The question here is at which biaxial strain in the (001) plane the density of ThPd2Si2 (I4/mmm) reaches 9.15 g/cm³, within 0.01 g/cm³. Calculations with SevenNet-l3i5 in SevenNet 0.13.0 are used to answer it. Calculations are available only at the following settings: 0, +0.8, +1.6 and +2.4 %.

At 0 %, the first run gives 9.21 g/cm³. With the result too high, we can rely on a simple physical fact: stretching a crystal usually lowers its density. The setting that this suggests next is +0.8 %, and it gives 9.15 g/cm³. This is close enough to 9.15 g/cm³ to end the search, which took two runs in total.